For LiBiO3 (R-3c), the biaxial strain in the (0001) plane is sought that yields an in-plane stress of -4.2 GPa, with a tolerance of 0.4 GPa. Answers are obtained from MACE-MPA-0 calculations carried out with MACE 0.3.16. The set of settings at which runs were possible comprises -2, -1, +1 and +2 % and no others.

The search starts at +1 % and returns 1.9 GPa. The current value is too high. As more stretching needs more tensile stress, the appropriate next setting is -2 %, for which the calculation returned -4.1 GPa. This value lies within the tolerance, and the search therefore ends after two runs.